**The estimated Vickers hardness across crystals that contain gallium: a search for a set value**

Which of 10 crystals that contain gallium has an estimated Vickers hardness of 13.6 GPa, within 0.4 GPa, is determined by calculating the estimated Vickers hardness of one candidate at a time with PET-OMAD-S in UPET.

For each candidate, the bulk modulus from earlier calculations is given in the following table.

```
candidate      structure  bulk modulus (GPa)
Al2GaIn2Sb4As         C2                48.8
AlGa3SbAs3            Cm                60.1
GaN             P4_2/mnm               169.2
Al2GaP3            I-4m2                81.3
Ga6As5P             P3m1                65.8
GaInSb2             Ima2                43.3
GaIn4Sb5           I-4m2                41.8
AlGa4InN6           P3m1               170.4
AlGaIn4Sb6          P3m1                43.7
Ga6As5N             P31m                75.5
```

Among crystals that contain gallium, a higher bulk modulus has in earlier results mostly gone with a higher estimated Vickers hardness, and the choice is made accordingly.

The first candidate is Ga6As5N, with a calculated estimated Vickers hardness of 6.1 GPa.

With the value too low, the next choice is AlGa4InN6, whose bulk modulus of 170.4 GPa is higher. The calculation gives 13.4 GPa.

The value is within the tolerance of the target, so this is the crystal that was looked for, and two runs were needed.